### SnO (Pmn2_1): electron affinity against number of layers

At which number of layers does the electron affinity of SnO (Pmn2_1) reach 3.19 eV, within 0.03 eV? Calculations with r2SCAN+rVV10 in the unnamed code answer this. The available settings are 1, 2, 3 and 4 layers, and no others.

Start at 4 layers. The result is 3.31 eV. The first value was too high, and it came from an end setting. Only one direction is open. The next run uses 3 layers and gives 3.20 eV. This is within the tolerance of the target value. We stop here after two runs.